## Elemental crystals: screening by Debye temperature

This entry searches 9 elemental crystals for a Debye temperature of 2072.65 K within 10.00 K. Each candidate is calculated in turn with r2SCAN in the unnamed code. For each candidate, the volume per atom is known from earlier calculations:

```
candidate,volume per atom (Å³)
Li (hcp),21.0
Ti (P6/mmm),17.0
C (I4/mmm),6.0
Nb (Fd-3m),18.7
Sn (R-3),31.5
Re (hcp),14.7
Ag (fcc),17.3
Zr (hcp),23.5
Sc (fcc),25.1
```

Among elemental crystals, a larger volume per atom has mostly gone with a lower Debye temperature in earlier results. The choice of the next candidate relies on this, within elemental crystals only. The search begins with Nb, whose Debye temperature comes out at 304.67 K. This is too low, so a crystal with a smaller volume per atom is next: C, with 6.0 Å³. It gives 2066.86 K. The value lies within the tolerance, so this crystal is the answer to the search.